Tuning the density of GaSb (zinc blende) by share of Sb replaced by Bi

The question here is at which share of Sb replaced by Bi the density of GaSb (zinc blende) comes within 0.09 g/cm³ of 6.78 g/cm³. I answered it with HSE06 calculations in the unnamed plane-wave code. The answer has to come from runs at 0, 25, 50, 75 and 100 %, as I cannot run at any other setting.

The first run, at 100 %, gives 7.22 g/cm³.

At the extreme setting used first, the result was too high. I therefore turned to the remaining side and ran 75 %, which gives 6.83 g/cm³. The result meets the target of 6.78 g/cm³ within the tolerance, so the search ends after two runs.